Matching a required effective electron mass within crystals of space group P4/mmm

The search covers 11 crystals of space group P4/mmm, and ends when a candidate with an effective electron mass of 0.081 mₑ, within 0.020 mₑ, is found. Each PBEsol calculation is done in FLEUR. Before these calculations, the structures had been relaxed using PBE.

The band gap of each candidate, known from earlier calculations, is listed below.

| candidate | band gap (eV) |
|---|---|
| RbSrIBr2 | 3.61 |
| Li2BrCl | 5.29 |
| Mg2TaAlO6 | 1.69 |
| LiAgBrCl | 0.91 |
| Cs3Rb2Cl5 | 4.72 |
| BaSrF4 | 6.31 |
| LiCuCl2 | 0.36 |
| SrCdF4 | 3.77 |
| LiSn2BiO6 | 1.50 |
| RbGeIBr2 | 0.39 |
| ScInN2 | 0.34 |

Candidates are picked using a trend seen in earlier results for crystals of space group P4/mmm, where a larger band gap mostly goes with a larger effective electron mass.

The search starts with LiAgBrCl, which gives 0.268 mₑ. This is too high, so a crystal with a smaller band gap is tried next: ScInN2, whose band gap is 0.34 eV. It gives 0.087 mₑ. The search is complete after two runs, as this is the crystal sought.